Searching crystals of three elements for a given band gap

Which of 10 crystals of three elements has a band gap of 1.7 eV? A deviation of up to 0.1 eV is accepted. The band gap is computed with LDA in GPAW, for one crystal after another. The calculations start from structures that had already been relaxed with PBE.

For all candidates, the mean atomic mass is known in advance. It is listed in the following table.

| candidate | structure | mean atomic mass (u) |
|---|---|---|
| Y2Zr2O7 | Fd-3m | 43 |
| ScTaPb4 | F222 | 176 |
| Zn4As2S | P4/mmm | 63 |
| GaIn2Sb3 | C222_1 | 111 |
| CrAuS2 | R-3m | 78 |
| Sr3BiP | P-6m2 | 101 |
| Pb3Se2S | Immm | 135 |
| Ta3O7F | Cmmm | 61 |
| TaNbO5 | Pm | 51 |
| ZrVZn | Imma | 69 |

In earlier results for crystals of three elements, the mean atomic mass and the band gap mostly move in opposite directions. Candidates with a higher mean atomic mass are therefore expected to have a smaller band gap. This guides the choice.

The first candidate is Zn4As2S. Its band gap comes out as 0.0 eV.

The result lies below the target. The search moves to a lower mean atomic mass. The next candidate is TaNbO5, with 51 u. It yields 1.7 eV.

This crystal meets the tolerance. The search among candidates is complete.